One at a time, 8 crystals of space group Imm2 that contain sulfur are calculated with SevenNet-0 in SevenNet 0.13.0 until one gives a longitudinal speed of sound of 2.82 km/s within 0.06 km/s. From earlier calculations, the volume per atom of every candidate is already known and is given in the following table.

| candidate | volume per atom (Å³) |
|---|---|
| Li4Ag4S3O | 20.7 |
| Nb2SiS | 16.5 |
| Cd2HgS3 | 26.6 |
| Nb2PbS | 19.4 |
| ZnHg2Te2S | 30.9 |
| Li4Ag4SO3 | 16.2 |
| ZnCd2TeS2 | 27.2 |
| MgHg2Te2S | 32.3 |

Guided by earlier results for crystals of space group Imm2 that contain sulfur, in which a larger volume per atom mostly accompanies a lower longitudinal speed of sound, the search picks candidates accordingly.

1. Starting with Li4Ag4SO3 yields 3.68 km/s.
2. Next is Li4Ag4S3O, whose volume per atom of 20.7 Å³ is larger. Its result is 3.50 km/s.
3. A larger volume per atom is needed, and Cd2HgS3 (26.6 Å³) is calculated next, returning 3.39 km/s.
4. Since the value is too high, ZnHg2Te2S is tried next, having a larger volume per atom of 30.9 Å³. It yields 2.77 km/s.

With this, the crystal sought is found after four runs.